At what biaxial strain in the (001) plane would the minimum direct gap of Ga2AsP (P-4m2) reach 1.667 eV, within 0.009 eV? Calculations with G0W0@LDA in ABINIT were used to find out. The atomic positions and cells came from an earlier relaxation with PBEsol. Only a fixed set of settings was available for the simulations: -3, -2, -1 and 0 %.

The first run, at 0 %, gave 1.603 eV.
Since the first run, at one end of the settings, had landed too low, the remaining candidates all lay on one side of it. The calculation at -2 % followed and returned 1.722 eV.
The last two runs, joined by a straight line, pointed to roughly -1.1 %. At -1 %, the closest setting on offer, the result was 1.666 eV.
With that, the target of 1.667 eV was met, and the search stopped.